Candidates from 13 films with (110) faces that contain sulfur are calculated one by one with HSE06@PBE in GPAW until one has an electron affinity of 1.65 eV within 0.10 eV. The calculations use structures previously relaxed with PBEsol. The band gap of each candidate, known from earlier calculations, is listed below.

| candidate | crystal structure | film | band gap (eV) |
|---|---|---|---|
| Li2S(110) | antifluorite | 16.0 Å | 4.443 |
| Sn7Se5S2(110) | C2/m | 8.1 Å | 1.232 |
| Sn2SeS3(110) | Imm2 | 5.2 Å | 1.970 |
| RbInS2(110) | I-42d | 10.4 Å | 3.117 |
| Zr3Sn3Se2S10(110) | – | 8 Å, Se at the surface | 1.675 |
| Zn3Se2S(110) | – | 12 Å, S at the surface | 2.713 |
| BaS(110) | – | 11 Å, Ba at the surface | 2.595 |
| ZrSnS4(110) | Imma | 5.1 Å | 2.248 |
| Hg3SeS2(110) | – | 12 Å, Se at the surface | 1.034 |
| NaLaS2(110) | I4_1/amd | 8.1 Å | 3.620 |
| KInS2(110) | I-42d | 10.1 Å | 3.222 |
| SnS(110) | Pnma | 3.8 Å | 1.511 |
| Ba3Ca2S5(110) | – | 11 Å, Ca at the surface | 2.545 |

Among films with (110) faces that contain sulfur, a larger band gap has mostly gone with a smaller electron affinity in earlier results. The choice is guided by this.

KInS2(110) comes first and gives 2.83 eV. Since the result is too high, we turn to a larger band gap and take Li2S(110) (4.443 eV). It gives 1.66 eV. The search therefore ends here, with this crystal as the one sought.